Screening crystals that contain tin for a given elastic constant C44

The question is which of 14 crystals that contain tin has an elastic constant C44 within 1.00 GPa of 111.17 GPa. MACE-MPA-0 calculations in MACE are done for one candidate at a time. Values of the volume per atom from earlier calculations are available for the candidates and are summarised below.

```
candidate           volume per atom (Å³)
Si3Sn2C3 (P3m1)                    16.33
CoAg2Sn (Heusler)                  17.42
MgInAu2Sn (P-6m2)                  23.42
CoNi6Sn (P4/mmm)                   11.91
Si8SnC (R3m)                       19.79
Ge2SnC (R3m)                       19.52
SiSn (P-6m2)                       27.63
LiSn2BiO6 (P4/mmm)                 13.40
Cu2AgSn (F-43m)                    16.36
NaSn3 (Cu3Au type)                 26.57
GeSn (wurtzite)                    28.65
Ti2SnPbO6 (P4mm)                   14.56
Ni3Sn2IN (R3m)                     17.38
Cu4SiSnO8 (I-4)                    12.50
```

The choice was guided by earlier results for crystals that contain tin, in which a larger volume per atom mostly comes with a lower elastic constant C44. Starting with Ni3Sn2IN, the calculated elastic constant C44 is 25.79 GPa. The value is under the target. Next is Cu4SiSnO8, whose volume per atom is smaller, at 12.50 Å³. The result is 25.75 GPa. The rule of thumb fails for Cu4SiSnO8, whose result is further from the target. So the volume per atom is not the only relevant quantity. Since the value is too low, the next candidate should have a smaller volume per atom. CoNi6Sn (11.91 Å³) is chosen and gives 111.11 GPa. The search ends here, as this crystal fits the target. In total, three runs were made.